# Hunting through crystals of space group Imm2 for a target Young's modulus

I had 9 crystals of space group Imm2 and wanted one with a Young's modulus of 66 GPa, give or take 2 GPa. Using PBEsol in the unnamed code, I calculated the Young's modulus for one candidate after another.

Here is the formation energy of each candidate, as found in earlier calculations.

```
candidate,formation energy (eV/atom)
Al3AsP2,-0.528
MgZn4S3O2,-1.188
NaLi3Cu4O4,-1.100
Ga2SbAsP2,-0.065
Zn3SeS2,-0.771
In3SbAsP,-0.126
Al5AsP3N,-0.568
GaIn4Sb2P3,-0.128
Cd4HgS5,-0.554
```

To pick the next candidate, I leaned on a pattern seen in earlier results for crystals of space group Imm2: where the formation energy is higher, the Young's modulus is mostly lower. First up is NaLi3Cu4O4, with a Young's modulus of 76 GPa. The result is above the target, so I picked Zn3SeS2, whose formation energy is higher at -0.771 eV/atom. It gives 85 GPa. That step with Zn3SeS2 took me further from the target, which shows that the formation energy is not everything. The search goes on. Since the value is too high, I chose Al3AsP2, with a formation energy of -0.528 eV/atom, which is higher. The result is 111 GPa. With Al3AsP2, the value went the wrong way despite the rule of thumb. Clearly the formation energy is not the whole story, and the search continues. Since the value is too high, I chose Ga2SbAsP2, with a formation energy of -0.065 eV/atom, which is higher. The result is 67 GPa. That meets the target of 66 GPa, so this crystal is the one.